**Locating a prescribed elastic constant C44 among crystals that contain barium**

A search was undertaken among 9 crystals that contain barium for an elastic constant C44 of 82.24 GPa, within 4.00 GPa. Candidates are treated individually, with PBEsol in the unnamed plane-wave code.

The table below records the mean nearest-neighbour distance of the candidates, taken from earlier calculations.

\begin{tabular}{lrr}
\hline
candidate & structure & mean nearest-neighbour distance (Å) \\
\hline
Ba2NbInO6 & P4/mmm & 2.1744 \\
BaSrPCl & P4/mmm & 3.1150 \\
BaGa3Pt & I4mm & 2.7036 \\
BaO & NiAs type & 2.7110 \\
Ba2HfSe4 & I4/mmm & 2.7542 \\
Ba2TaRuO6 & Fm-3m & 2.1653 \\
Ba2VMnO6 & P4/mmm & 2.0872 \\
BaSn2PbO6 & P4/mmm & 2.2133 \\
Ba2TiRuO6 & Fm-3m & 2.1431 \\
\hline
\end{tabular}

The choice among the candidates draws on earlier results for crystals that contain barium, in which those with a larger mean nearest-neighbour distance mostly have a lower elastic constant C44.

The first candidate is BaGa3Pt, whose elastic constant C44 comes out as 37.47 GPa. The last result is too low, so a crystal with a smaller mean nearest-neighbour distance was taken next: BaSn2PbO6, with a mean nearest-neighbour distance of 2.2133 Å. It gave 84.97 GPa. This identifies the crystal sought, and no further candidates need to be examined.